## Searching crystals that contain nickel for a given Debye temperature

Which of these 16 crystals that contain nickel reaches a Debye temperature of 254.9 K, to within 10.0 K? Candidates were calculated one by one, MACE-MPA-0 in MACE. Each candidate already has a calculated volume per atom from earlier work. These are the values:

<table>
<tr><th>candidate</th><th>structure</th><th>volume per atom (Å³)</th></tr>
<tr><td>FeNiPd2</td><td>P4/mmm</td><td>13.66</td></tr>
<tr><td>MnFe2Co2Ni7</td><td>P-4m2</td><td>11.28</td></tr>
<tr><td>NiRu2SiGe2</td><td>P3m1</td><td>13.21</td></tr>
<tr><td>NiRuGe4</td><td>R-3m</td><td>16.57</td></tr>
<tr><td>GdCo3Ni2</td><td>Cmmm</td><td>13.86</td></tr>
<tr><td>Co6NiPt</td><td>Pmm2</td><td>11.64</td></tr>
<tr><td>Fe2Ni4Ir3</td><td>Imm2</td><td>12.53</td></tr>
<tr><td>NiAu2PdSi4</td><td>Pm</td><td>15.13</td></tr>
<tr><td>Ni3Au2Sb2</td><td>Cm</td><td>17.20</td></tr>
<tr><td>Al6NiAg3</td><td>P-3m1</td><td>17.02</td></tr>
<tr><td>CoNiCuSn</td><td>P2_1/m</td><td>13.32</td></tr>
<tr><td>Fe3Ni8Ru</td><td>C2/m</td><td>11.49</td></tr>
<tr><td>Ni6SiGeSn</td><td>P-6</td><td>12.77</td></tr>
<tr><td>NiCuPdSn</td><td>Pmmm</td><td>14.55</td></tr>
<tr><td>NiS</td><td>rock salt</td><td>13.31</td></tr>
<tr><td>NiAgPt2</td><td>R-3m</td><td>15.00</td></tr>
</table>

For crystals that contain nickel, previous results show a trend: larger volume per atom, mostly lower Debye temperature. The choice of candidates follows it.

Ni6SiGeSn first: 299.0 K. Above target, so the next candidate has a larger volume per atom: FeNiPd2 at 13.66 Å³. It gives 391.3 K. The rule of thumb fails for FeNiPd2: its result is further from the target, so volume per atom is not all that counts. Since the value is too high, a larger volume per atom is needed. NiRuGe4, with 16.57 Å³, gives 247.4 K. That is close enough to 254.9 K to be within the tolerance, so this crystal is the one sought.